The target for TiSn2Se6 (R-3) is a mean nearest-neighbour distance of 2.609 Å, within 0.001 Å. The setting to find is the biaxial strain in the (0001) plane, and PBE+D3(BJ) calculations in GPAW are used for it. Keep in mind that runs are restricted to -1.5, -1, -0.5 and 0 %.

The first run, at 0 %, gives 2.617 Å. So far the result is too high. We know that stretching a crystal usually moves its atoms apart. That points to -1 %, which gives 2.611 Å. Going by a straight line through the last two results, the target should be near -1.33 %. At -1.5 %, the nearest setting, we get 2.609 Å. That is within the tolerance, so the search stops here.

All runs described above, in the order they were made:

<table>
<tr><th>strain (%)</th><th>mean nearest-neighbour distance (Å)</th></tr>
<tr><td>0</td><td>2.617</td></tr>
<tr><td>-1</td><td>2.611</td></tr>
<tr><td>-1.5</td><td>2.609</td></tr>
</table>